## Matching a prescribed maximum gap near the Fermi level within a set of point defects in crystals that contain aluminium

Among 11 point defects in crystals that contain aluminium, we search for one with a maximum gap near the Fermi level of 1.07 eV within 0.20 eV. Candidates are computed one by one using PBE+D3(BJ) in VASP.

From earlier calculations, the distance to the site's neighbours of every candidate is already known and is given in the following table.

```
candidate,crystal structure,defect,mean distance to neighbours (Å)
AlGa4In3Se8,P3m1,8.33% Hg,2.70
AlAsSe2S2,P-4,"Ge-doped, cell of 24 atoms",2.32
Al3AsP2,P3m1,"Se-doped, cell of 48 atoms",2.52
Al2Te3,R3,6.25% Mg,2.81
AlHO2,Cmc2_1,"12.5% Si, +0.8% biaxial strain in the (010) plane",1.84
AlN,rock salt,"C-doped, cell of 32 atoms",2.02
InAlN2,P3m1,"C-doped, cell of 48 atoms",2.22
Al4TeSe2S,P3m1,"Si-doped, +0.75% biaxial strain in the (0001) plane, cell of 32 atoms",2.43
Al4Te2SeS,P3m1,"Sn-doped, cell of 32 atoms",2.69
AlInO3,R3m,4.76% N,1.91
Al2Se2BrCl,Pmm2,"6.25% Sb, −1.2% biaxial strain in the (001) plane",2.68
```

Earlier results for point defects in crystals that contain aluminium indicate that those with a larger distance to the site's neighbours mostly have a smaller maximum gap near the Fermi level, which is used to guide the search.

1. First in line is Al2Se2BrCl with 6.25% Sb, with a maximum gap near the Fermi level of 0.53 eV.
2. Since the value is too low, Se-doped Al3AsP2 is tried next, having a smaller distance to the site's neighbours of 2.52 Å. It yields 1.16 eV.

With this, the crystal sought is found after two runs.